The volume per atom of ZrHfSi2O8 (I-4m2) is to be brought to 10.712 Å³, within 0.020 Å³, by choosing the pressure. Calculations use r2SCAN in the unnamed plane-wave code. Only the settings 0, 3, 6 and 12 GPa are available for calculation.

At 0 GPa, the first run yields 10.863 Å³. The last result was too high. The relevant physical fact is that pressure lowers the volume per atom. Accordingly, 6 GPa was chosen next. This run gave 10.598 Å³.

From a straight line through the last two results, the target lies at about 3.4 GPa. The next run is at 3 GPa and gives 10.726 Å³. The deviation from 10.712 Å³ is within the tolerance. In total, the search took three runs.